**Target volume per atom for NaMgAs (P4/nmm): a search over strain along [100] under uniaxial stress**

Question: what strain along [100] under uniaxial stress gives NaMgAs (P4/nmm) a volume per atom of 21.871 Å³, within 0.010 Å³? The runs below use PET-OMat-S+D3(BJ) as implemented in UPET. I can run calculations only at the following settings: -1.5, -1, -0.5 and 0 %.

Starting at 0 %, I get 22.019 Å³.

The value so far is too high. Since stretching a crystal usually gives it more volume, I moved to −1 %, which gives 21.871 Å³.

That is within the tolerance, so the search ends here.